The aim is to find the share of Si replaced by Ti at which SiO2 (P3_221) reaches a lattice parameter c of 5.4603 Å, to within 0.0400 Å. We use PBE calculations, run in CP2K. The workflow supports runs at 0, 33.3, 66.7 and 100 % and at no other settings.

Our first run is at 33.3 % and gives 5.7173 Å.

That is too high, and one run does not tell us which way to go, so we try a second run at 100 %. It gives 6.3306 Å.

A straight line through the last two runs reaches the target at about 5 %. The nearest available setting is 0 %, which gives 5.4724 Å.

That is within the tolerance, so the search stops here.